Goal: find which of 14 crystals of space group P31m comes to a volume per atom of 27.49 Å³, within 0.80 Å³. I ran PET-MAD-S 1.6 in UPET 0.3.1, one candidate after another.

I had the mean atomic mass for every candidate beforehand. Here it is:

<table>
<tr><th>candidate</th><th>mean atomic mass (u)</th></tr>
<tr><td>Sc5AlN6</td><td>28</td></tr>
<tr><td>Zn3Hg3Te5Se</td><td>126</td></tr>
<tr><td>AlGa3In2As6</td><td>76</td></tr>
<tr><td>Al3Tl3SbAs2P3</td><td>88</td></tr>
<tr><td>Ga5InAs6</td><td>76</td></tr>
<tr><td>YIn5N6</td><td>62</td></tr>
<tr><td>Mg3Zn5CdSe9</td><td>68</td></tr>
<tr><td>GaIn2B3P3N3</td><td>39</td></tr>
<tr><td>Al9Ga2InN12</td><td>28</td></tr>
<tr><td>AlIn5N6</td><td>57</td></tr>
<tr><td>Zn6As3BrCl2</td><td>64</td></tr>
<tr><td>ZnCd5Te6</td><td>116</td></tr>
<tr><td>AlB5N6</td><td>14</td></tr>
<tr><td>Zr3Hf3CN5</td><td>74</td></tr>
</table>

Earlier results for crystals of space group P31m show that those with a higher mean atomic mass mostly have a larger volume per atom. I used this to guide the choice.

First candidate: Mg3Zn5CdSe9, with 24.53 Å³. That is too low, so next is a crystal with a higher mean atomic mass: AlGa3In2As6, with 76 u. It gives 24.67 Å³. Too low. I moved to Al3Tl3SbAs2P3, whose mean atomic mass is higher at 88 u, and got 26.19 Å³. Since the result is below the target, I picked ZnCd5Te6, with a higher mean atomic mass of 116 u. Its result is 33.99 Å³. After four runs, the search ends without a match. Going by the results so far and the rule I used to pick candidates, the crystal I am after should have a mean atomic mass between 88 u and 116 u, but none of the untried candidates falls in that range. The closest I got was Al3Tl3SbAs2P3, at 26.19 Å³.